## Volume per atom of Al3BN4 (P-43m) as a function of biaxial strain in the (001) plane

Target: a volume per atom of 9.459 Å³ for Al3BN4 (P-43m), to within 0.020 Å³. Variable: biaxial strain in the (001) plane. Calculations: r2SCAN, GPAW. Calculations are available only at 0, +1.2, +2.4 and +3.6 %.

At 0 %, the calculation yields 9.252 Å³. The result is too low. The next setting, +1.2 %, was taken on the side indicated by the fact that stretching a crystal usually gives it more volume. It gave 9.367 Å³. A straight line through the last two runs reaches the target at about +2.2 %. The nearest available setting is +2.4 %, which gives 9.473 Å³. The deviation from the target 9.459 Å³ is within the tolerance, so the search stops here.